Using PBE in Quantum ESPRESSO, the minimum direct gap of 12 films that contain aluminium is calculated one candidate at a time until one lies within 0.08 eV of 2.39 eV.

The mean nearest-neighbour distance of each candidate, known from earlier calculations, is listed below.

```
candidate         crystal structure   film  mean nearest-neighbour distance (Å)
AlPO4(100)                      I-4  7.6 Å                                1.590
AlIn2Cu3O6(100)                C2/m  7.1 Å                                1.867
Al2SbAs(11-20)                 P3m1  4.2 Å                                2.480
Al2Ga2InAs5(010)                 Cm  6.2 Å                                2.492
AlInHgO4(11-20)                 R3m  6.7 Å                                1.934
InAlN2(010)                  Pmc2_1  5.8 Å                                1.931
Al4AsP3(11-20)                  R3m  5.9 Å                                2.368
Sc3AlN4(11-20)                 R-3m  6.3 Å                                2.005
AlGaO3(100)                    C2/m  5.2 Å                                1.853
Ga3AlN4(010)                     Cm  8.0 Å                                1.890
ScAlAs2(11-20)                 R-3m  3.8 Å                                2.494
AlGa2N3(11-20)                 P3m1  4.8 Å                                1.863
```

For films that contain aluminium, earlier results indicate that the minimum direct gap is mostly smaller where the mean nearest-neighbour distance is larger. The choice of candidates follows this.

A first calculation for InAlN2(010) gives 1.35 eV. This lies below the target. With its smaller mean nearest-neighbour distance of 1.590 Å, AlPO4(100) is calculated next and gives 3.68 eV. A straight line through the last two results puts the target at a mean nearest-neighbour distance of about 1.779 Å. Of the remaining candidates, AlGaO3(100) comes nearest (1.853 Å) and gives 2.39 eV. This crystal satisfies the tolerance and is the one looked for, and the search concludes after three runs.